For Si3Ge3N8 (Pm), which biaxial strain in the (010) plane gives a band gap of 3.401 eV? A result within 0.020 eV counts. We find out with LDA in Quantum ESPRESSO. The structures used here come from an earlier relaxation with PBEsol. Keep the available settings in mind. They are -0.8, 0, +0.8 and +1.6 %, and nothing in between.

At +0.8 %, the first run gives 3.188 eV.

Too low. We do not yet know which way the setting should move. A second run at -0.8 % gives 3.398 eV. The search ends here, after two runs, since this result meets the target within the tolerance.